Which of 14 copper-doped crystals that contain silicon has a substitution energy of 1.8 eV, to within 0.1 eV? The substitution energy is calculated with PBE in the unnamed plane-wave code, one candidate at a time. For each candidate the change in volume per atom has been calculated before, and the values are listed in the table.

| candidate | crystal structure | defect | change in volume (%) |
|---|---|---|---|
| NiPtSi2 | Pmc2_1 | Cu-doped, cell of 32 atoms | 0.7 |
| RuSi | P2_13 | Cu-doped, cell of 64 atoms | -0.2 |
| Ni8Si3Ge5 | Pm | Cu-doped, cell of 32 atoms | -0.7 |
| Co3NiSi8 | I4/mmm | Cu-doped, cell of 48 atoms | 0.5 |
| CoSi2 | fluorite | Cu-doped, cell of 24 atoms | 1.2 |
| Pt4Si3Ge | Pm | Cu-doped, cell of 32 atoms | -0.6 |
| Co2Ni2Si7Ge | Fmm2 | Cu-doped, cell of 24 atoms | 0.1 |
| Ti3NbSi2Ge2 | Pm | Cu-doped, cell of 32 atoms | -0.9 |
| NiSi2 | fluorite | Cu-doped, cell of 24 atoms | 1.7 |
| MgHfSi2O7 | C2 | Cu-doped, cell of 44 atoms | 0.3 |
| CoPtSi2 | Pmc2_1 | Cu-doped, cell of 32 atoms | 0.8 |
| CoNi3Si8 | Cmmm | Cu-doped, cell of 24 atoms | 1.7 |
| Co3Ni2Si10 | C2/m | Cu-doped, cell of 30 atoms | 0.9 |
| NiPdPt2Si4 | Pm | Cu-doped, cell of 32 atoms | 0.7 |

Among copper-doped crystals that contain silicon, a larger change in volume per atom has mostly gone with a higher substitution energy in earlier results, and this guides which candidate to try. Take Cu-doped NiPtSi2 first. Its calculated substitution energy is 1.4 eV. Too low, so a larger change in volume per atom is wanted. We take Cu-doped Co3Ni2Si10 (0.9 %), which yields 1.6 eV. A linear estimate from the last two results points to a change in volume per atom of roughly 1.1 %. Among those not yet tried, Cu-doped CoSi2 lies nearest with 1.2 %, and we obtain 1.4 eV. The result for Cu-doped CoSi2 moved away from the target, against the rule of thumb, so the change in volume per atom is not all that counts. The search goes on. To bring the value up, we move to Cu-doped NiSi2, whose change in volume per atom of 1.7 % is larger. Its result is 1.8 eV. With this result we have found the crystal sought, and the search ends.